# Finding the share of Ga replaced by Al that gives Ga2AsN (P-4m2) a target density

The task is to find the share of Ga replaced by Al at which Ga2AsN (P-4m2) has a density of 4.72 g/cm³, to within 0.09 g/cm³. The calculations use SevenNet-0 in SevenNet 0.13.0. Keep in mind that runs are possible only at 0, 25, 50 and 100 %.

At 0 %, the starting point, the result is 5.45 g/cm³. The first run used a setting at one end of the range, and its value came out too high. That leaves only settings on one side, so the next run uses 50 %, which gives 4.71 g/cm³. Since this lies within the tolerance, we stop here. To hit 4.72 g/cm³ exactly, interpolation between the runs suggests about 49.3 %.